**Search over share of As replaced by P for a chosen band gap of ZnSnAs2 (I-42d)**

I want the share of As replaced by P that brings the band gap of ZnSnAs2 (I-42d) to 0.805 eV, within 0.040 eV, and I find it through optB86b-vdW calculations in VASP 6.6.1. For the structures, I used the result of a relaxation with r2SCAN done before these runs. The workflow only runs at a fixed set of settings, so I can choose among 0, 50, 75 and 100 % and no other values.

The first run, at 75 %, gives 0.525 eV. This is too low. To learn which way to move, I run a second point at 50 %, which gives 0.297 eV.

The last change made things worse, so I switch to 100 % on the opposite side. The result is 0.785 eV. This result is close enough to the target of 0.805 eV, and I end the search after three runs.